## Finding the biaxial strain in the (001) plane at which NaGa4 (I4/mmm) reaches a target mean nearest-neighbour distance

Calculations with PBE+D3(BJ) in VASP 6.6.1 are used to find the biaxial strain in the (001) plane at which the mean nearest-neighbour distance of NaGa4 (I4/mmm) equals 2.665 Å within 0.002 Å. Only the settings -3.6, -2.4, -1.2 and 0 % are available for calculation, and no values in between can be run.

First, 0 %: the run gives 2.676 Å. It is known that stretching a crystal usually moves its atoms apart. Because the current value is too high, the next run used -2.4 % and obtained 2.654 Å. By a straight line through the last two runs, the target lies at about -1.2 %. Taking the nearest setting, -1.2 %, the result is 2.665 Å. This is within the tolerance. The search is complete after three runs.